Using r2SCAN+rVV10 in the unnamed plane-wave code, we go through 10 point defects in crystals that contain oxygen one by one, looking for a change in volume per atom of 3.789 % within 0.300 %.

For each candidate, the distance to the site's neighbours from earlier calculations is as follows.

\begin{tabular}{lrrr}
\hline
candidate & crystal structure & defect & mean distance to neighbours (Å) \\
\hline
SiSn6O8 & F-43m & Pb-doped, cell of 30 atoms & 2.2255 \\
Sr2NbAlO6 & Fm-3m & S-doped, cell of 40 atoms & 2.2317 \\
Ca2SnO4 & Pbam & P-doped, cell of 28 atoms & 2.5913 \\
BaCu2O2 & I4\_1/amd & Co-doped, cell of 30 atoms & 1.8064 \\
PbO & P6\_3mc & Sb-doped, cell of 32 atoms & 2.0724 \\
SrSnB2O6 & R-3 & In-doped, cell of 40 atoms & 2.1379 \\
SrCu2O3 & Cmmm & N-doped, cell of 36 atoms & 1.8833 \\
ScNbO4 & P2/c & Ge-doped, cell of 48 atoms & 1.9076 \\
FeSbO4 & Cmmm & Cl-doped, cell of 24 atoms & 2.3726 \\
NbGa2SbO8 & Cm & Si-doped, cell of 48 atoms & 1.8178 \\
\hline
\end{tabular}

To pick the next candidate, it helps that in earlier results for point defects in crystals that contain oxygen, those with a larger distance to the site's neighbours mostly had a larger change in volume per atom.

Our first calculation is for Si-doped NbGa2SbO8 and gives -0.567 %. That is too low, so a crystal with a larger distance to the site's neighbours is next: S-doped Sr2NbAlO6, whose distance to the site's neighbours is 2.2317 Å. It gives 3.757 %. That fits the target of 3.789 %, so this crystal is the answer.